## Tuning the density of MgZn5O6 (P3m1) by strain along [1-100] under uniaxial stress

At which strain along [1-100] under uniaxial stress does the density of MgZn5O6 (P3m1) reach 5.093 g/cm³, within 0.004 g/cm³? This is determined by calculations with PET-OMat-S+D3(BJ) in UPET. Calculations can be carried out at -3, -1.5, 0, +1.5 and +3 % and at no other settings.

A first run at 0 % gives 5.116 g/cm³. Result so far: too high. It is known that stretching a crystal usually lowers its density. Accordingly, +1.5 % was run next and gave 5.093 g/cm³. The result lies within the tolerance of the target, so the search was ended after two runs.